Ge3SnO8 (Immm): matching a target density through the strain along [010] under uniaxial stress

The task was to find the strain along [010] under uniaxial stress that brought the density of Ge3SnO8 (Immm) to 6.34 g/cm³, within 0.01 g/cm³. Each run was a PBEsol calculation done in VASP 6.6.1. We could only run calculations at -2.4, -1.2, 0, +1.2 and +2.4 %, so we limited the search to these settings.

The first run, at -1.2 %, gave 6.40 g/cm³.

At this point the value was too high. We knew that stretching a crystal usually lowers its density, so we chose +1.2 % as the next setting, on the side that this pointed to. It gave 6.29 g/cm³.

Using a linear estimate from the last two runs, we expected the target at about +0.1 %. The run at 0 %, the nearest available setting, gave 6.35 g/cm³.

That was close enough, and the search ended here.

The table below lists all the runs described above, in the order in which they were made.

| strain (%) | density (g/cm³) |
|---|---|
| -1.2 | 6.40 |
| 1.2 | 6.29 |
| 0 | 6.35 |